Goal: find a crystal among 12 crystals of three elements with a minimum direct gap of 2.68 eV ± 0.20 eV. Each candidate gets its own HSE06@PBE run in GPAW. All structures come from an earlier relaxation with PBEsol.

Here is the known mean atomic mass for every candidate:

```
candidate         structure  mean atomic mass (u)
Si2PbN4              P2_1/m                    46
CaSnO3     cubic perovskite                    41
BaZrS3                 P3m1                    65
MgZnO2                   Pc                    30
SnSiO4                  I-4                    35
Cd3HgS4                P3m1                    83
ZrGeO3                 Pnma                    42
In4SeS3                  Pm                    79
ZnCO3                  R-3c                    25
ZrSi4C5                 I-4                    26
Ca2SiO4               P-3m1                    25
HfPbO3                 I4/m                    87
```

Among crystals of three elements, a higher mean atomic mass has mostly gone with a smaller minimum direct gap in earlier results, so the search uses that as a guide. I started with SnSiO4, which gives a minimum direct gap of 5.36 eV. The result is above the target, so the next candidate should have a higher mean atomic mass. In4SeS3 has 79 u and comes out at 2.10 eV. The last two results, joined by a straight line, point to a mean atomic mass of about 71 u. Among the candidates left, BaZrS3 is nearest, with 65 u, and gives 2.54 eV. BaZrS3 meets the target of 2.68 eV with 2.54 eV, after three runs.